**Strain normal to the plane of MgSiAs2 (I-42d) as a function of biaxial strain in the (001) plane**

This entry determines the biaxial strain in the (001) plane at which the strain normal to the plane of MgSiAs2 (I-42d) reaches -3.092 %, within 0.500 %, using HSE06 calculations in the unnamed code. Calculations are available only at the following settings: -3, -1.5, +1.5 and +3 %.

The first run, at -3 %, gives 4.012 %. Given that a crystal that is stretched in a plane usually gets thinner across it, and that the present result is too high, the search continues with +1.5 %. The value there is -2.171 %. Moving further in the same direction, to +3 %, gives -4.458 %. No setting meets the target. Neighbouring settings +1.5 % and +3 % give results on either side of -3.092 %, both outside the tolerance. Of the two, +1.5 % comes closest with -2.171 %, and a linear interpolation places the target at about +2.1 %.